Target: volume per atom of GaAlN2 (P3m1) equal to 11.34 Å³, within 0.02 Å³. The biaxial strain in the (0001) plane needed is found from PBE calculations in VASP 6.6.1. Runs are possible only at the following settings: 0, +0.75, +1.5 and +2.25 %.

At 0 %, 11.20 Å³ is obtained. Because stretching a crystal usually gives it more volume, and the value obtained so far is too low, the search was moved to +0.75 %. This run gave 11.33 Å³. The value is within the tolerance, and the search was stopped here, after two runs.